The aim is to find the share of Ga replaced by Al that brings the Debye temperature of Ga8As7P (Cm) to 378 K within 3 K. We calculate this with MACE-MPA-0 in MACE 0.3.16. We compute this quantity only at 25, 62.5, 75 and 100 %.

The search begins at 25 %, which yields 324 K. The search starts at one end of the range, where the value turns out too low. The remaining settings all lie on one side, and the run with 62.5 % returns 347 K. The last step goes the right way but not far enough, so we continue to 100 %, which gives 378 K. This result lies within the tolerance, and the search ends.